# Solution: a crystal among crystals that contain indium with a set effective electron mass

Which of 9 crystals that contain indium has an effective electron mass of 0.26 mₑ, within 0.01 mₑ? The effective electron mass is calculated with RPBE in Quantum ESPRESSO, one candidate at a time. All crystal structures had first been relaxed with PBE, and the calculations start from these. The table below lists the band gap of every candidate, taken from earlier calculations.

| candidate | structure | band gap (eV) |
|---|---|---|
| Ga3InB4O12 | R32 | 2.49 |
| ScAl2InN4 | Pm | 2.22 |
| Al3InO6 | R3 | 3.63 |
| AlIn3O6 | R3 | 1.70 |
| ScInN2 | R-3m | 1.92 |
| AlInO3 | R3c | 2.40 |
| ScInO3 | R32 | 2.90 |
| ScAl3In2N6 | P3m1 | 0.91 |
| Al3InAs4 | P-43m | 1.21 |

Earlier results for crystals that contain indium show that those with a larger band gap mostly have a larger effective electron mass. This guides the choice.

For the first candidate, AlInO3, the calculation gives 0.29 mₑ.

The result is above the target. We therefore turn to a crystal with a smaller band gap, namely ScAl2InN4 (2.22 eV), and obtain 0.26 mₑ.

Since this result lies within the tolerance, this crystal is the one sought.